Which of 15 crystals of space group P1 has a volume per atom of 24.6 Å³, within 0.7 Å³? We calculate the volume per atom with PET-OMAD-S in UPET, one candidate at a time. The mean atomic mass of each candidate, known beforehand, appears below.

```json
[
  {"candidate": "YSc2AlN4", "mean atomic mass (u)": 33},
  {"candidate": "Si22GeSn", "mean atomic mass (u)": 34},
  {"candidate": "Cs8Mg4Sb3AsI4", "mean atomic mass (u)": 105},
  {"candidate": "Pb4TeS3", "mean atomic mass (u)": 132},
  {"candidate": "Mg3ZnSi4N8", "mean atomic mass (u)": 23},
  {"candidate": "TaNbV2O10", "mean atomic mass (u)": 38},
  {"candidate": "Al2CdTe2Se2", "mean atomic mass (u)": 83},
  {"candidate": "Al5InAs3P3", "mean atomic mass (u)": 47},
  {"candidate": "AlIn4SbAsP3", "mean atomic mass (u)": 78},
  {"candidate": "Zr3HfO8", "mean atomic mass (u)": 48},
  {"candidate": "YAlGaN3", "mean atomic mass (u)": 38},
  {"candidate": "CdGeAsP", "mean atomic mass (u)": 73},
  {"candidate": "In2CdSnAs3P", "mean atomic mass (u)": 90},
  {"candidate": "Zn4SiGe3N8", "mean atomic mass (u)": 39},
  {"candidate": "Ga5InAs2P4", "mean atomic mass (u)": 61}
]
```

For crystals of space group P1, earlier results link a higher mean atomic mass to a larger volume per atom in most cases. The search uses this to pick candidates.

The search begins with Zn4SiGe3N8, whose volume per atom is 11.6 Å³.

Since the value is too low, we choose Al2CdTe2Se2, whose mean atomic mass is higher at 83 u. Its result is 28.3 Å³.

By a straight line through the last two results, the target lies near a mean atomic mass of 73 u. Closest among those left is CdGeAsP with 73 u, and it gives 24.2 Å³.

The result matches the target of 24.6 Å³ within the tolerance. This is the crystal the search looks for.